Among 10 crystals that contain lead, one with a density of states near the Fermi level of 0.223 states/eV per atom, within 0.010 states/eV per atom, was sought by calculating candidates in sequence with the unnamed code and r2SCAN+SOC. The geometry of each crystal comes from a prior relaxation with PBEsol. The mean atomic mass of each candidate is already known and is listed below.

```
candidate   structure  mean atomic mass (u)
Li4Ag2PbBi        R3m                 82.46
Si7Pb             R3m                 50.47
InPb4Te5       I4/mmm                158.16
ZnPdRuPb         P4mm                120.02
Cd4Sn3Pb        I-42m                126.62
Ge2SnPb2C       I-4m2                115.06
AgPbAs       P4_2/mmc                130.00
Ge4Sn5Pb          R3m                109.13
ZrHf2MoPb2       Immm                159.76
Si5Pb3           Amm2                 95.25
```

Among crystals that contain lead, a higher mean atomic mass has mostly gone with a higher density of states near the Fermi level in earlier results. This guided the choice of candidates. I began with Ge4Sn5Pb, which gave 0.112 states/eV per atom. This is too low, so I turned to a crystal with a higher mean atomic mass: Cd4Sn3Pb, whose mean atomic mass is 126.62 u. It gave 0.533 states/eV per atom. From the last two results, a linear estimate pointed to a mean atomic mass of about 113.74 u. Among the remaining candidates, Ge2SnPb2C was closest, with 115.06 u, and its result was 0.224 states/eV per atom. That places the crystal within the tolerance, and the search among the candidates ended there.